# Target bulk modulus of ScNi (CsCl type): search over the share of Ni replaced by Pt

The share of Ni replaced by Pt is varied until the bulk modulus of ScNi (CsCl type) lies within 2.0 GPa of 133.0 GPa. The bulk modulus is obtained with PET-OMAD-S in UPET. Only the settings 0, 33.3, 66.7 and 100 % are available for calculation.

At 0 %, the first run yields 110.8 GPa.
At the starting setting, which lies at one end of the range, the value came out too low. All remaining candidates lie on one side of this setting. Of these, 33.3 % was run next. Its result is 119.7 GPa.
The last step moved toward the target without reaching it. Going further, the run at 66.7 % gives 128.0 GPa.
A linear estimate gives about 87 %. The nearest setting that can be used is 100 %. It gives 137.2 GPa.
No available setting meets the target of 133.0 GPa within the tolerance. The target falls between the results for 66.7 % and 100 %, which are adjacent settings. Of these two, 100 % comes closest, with 137.2 GPa. Linear interpolation places the target at about 85 %.